Tuning the maximum zone-centre phonon frequency without LO shift of BN (wurtzite) by biaxial strain in the (0001) plane

At which biaxial strain in the (0001) plane does the maximum zone-centre phonon frequency without LO shift of BN (wurtzite) come to 1131.0 cm⁻¹, within 2.0 cm⁻¹? We answer this with r2SCAN calculations in the unnamed plane-wave code. Runs are available at 0, +1, +2 and +3 % and at no other setting.

We start at 0 % and obtain 1144.8 cm⁻¹. The opening run at the edge of the range returns a value above the target. That leaves settings on one side only, and +1 % comes next, with a result of 1132.2 cm⁻¹. That meets the target of 1131.0 cm⁻¹ within the tolerance, and the search stops after two runs.